Using PET-OMat-S in UPET, we look for the thickness of a film with (11-20) faces at which the surface energy of AlBSbN (R3m) comes to 0.308 J/m², with a tolerance of 0.010 J/m². Our runs are limited to the settings 5.1, 6.8, 8.5 and 10.2 Å.

The first run, at 5.1 Å, gives 0.555 J/m². I start at one end of the range, and the result is too high. This leaves settings on one side only. With 8.5 Å, the value becomes 0.360 J/m². We are moving the right way but have not yet reached the target, so we continue to 10.2 Å and obtain 0.304 J/m². The result falls within the tolerance, so no further run is needed.

The following table summarises each run of this search in the order it takes place.

| thickness (Å) | surface energy (J/m²) |
|---|---|
| 5.1 | 0.555 |
| 8.5 | 0.360 |
| 10.2 | 0.304 |